The task was to find, by calculation with PBEsol in VASP, the biaxial strain in the (0001) plane at which Hf2Ti2CrC5 (R-3m) has a volume per atom of 10.60 Å³ within 0.03 Å³. I should say that runs are possible at -2, -1, 0, +1 and +2 % and at nothing in between.

I started at −2 %, which gave 10.15 Å³. Up to now the value is too low. It is known that stretching a crystal usually gives it more volume. Following that, the search moves on to −1 %, where the result is 10.30 Å³. A straight line through the last two runs reaches the target at about +1.0 %. The nearest setting available is +1 %, which gave 10.58 Å³. This result is close enough to 10.60 Å³, so no further runs are needed. The search took three runs in total.